The aim here is to find at which pressure the minimum direct gap of LiF (rock salt) comes to 12.7 eV, within 0.1 eV. I answer this with HSE06@PBE calculations in GPAW 26.7.0. For the geometries, I used structures relaxed beforehand with a different method, r2SCAN. Calculations can be carried out only at the following settings: 0, 5, 10 and 20 GPa.

I started the search at 0 GPa, which gave 11.6 eV. My first run, at an end of the range of settings, fell short of the target. With every remaining setting on one side of it, I continued with 5 GPa and obtained 12.2 eV.

From a linear estimate through the last two points, the target should lie at roughly 9.2 GPa. I chose 10 GPa as the nearest available setting, which gave 12.7 eV. The result agrees with the target within the tolerance, and the search was complete after three runs.